Of 14 crystals that contain gallium, the one whose elastic constant C11 equals 269 GPa to within 10 GPa is to be identified. Calculations are done singly, with PBEsol using VASP. From previous calculations, the following values of the formation energy are known for the candidates.

| candidate | structure | formation energy (eV/atom) |
|---|---|---|
| ScAl2GaN4 | I-4 | -1.2768 |
| AlGa4Sb5 | R3m | -0.1156 |
| GaCuO2 | P6_3/mmc | -1.4068 |
| Ga2HgTe4 | I-4 | -0.2614 |
| GaAlP2 | P3m1 | -0.4814 |
| AlGaBAs3 | P3m1 | -0.0636 |
| AlGa2As2P | I-4m2 | -0.3743 |
| GaCuS2 | R-3m | -0.3886 |
| Ga2FeAu | P4/mmm | -0.1124 |
| Al2GaN3 | P3m1 | -1.2013 |
| ScAl2GaN4 | R-3m | -1.2142 |
| NaGaSe2 | R-3m | -0.7312 |
| NbGa3 | I4/mmm | -0.3650 |
| AlGaCu2O4 | R-3m | -1.7728 |

In earlier work on crystals that contain gallium, crystals with a higher formation energy have mostly shown a lower elastic constant C11. The next candidate is chosen with this in mind. First, AlGa2As2P was calculated, giving 143 GPa. As the value is too low, the search moved to a lower formation energy, choosing NaGaSe2 (-0.7312 eV/atom). The calculation gave 96 GPa. For NaGaSe2, the result moved in the wrong direction. This shows that the formation energy is not all that matters. The search continues with the remaining candidates. As the value is too low, the search moved to a lower formation energy, choosing GaCuO2 (-1.4068 eV/atom). The calculation gave 245 GPa. Too low. Following the rule of thumb, AlGaCu2O4 was chosen next for its lower formation energy of -1.7728 eV/atom, and it gave 268 GPa. This identifies the crystal in question, and no further candidates were examined.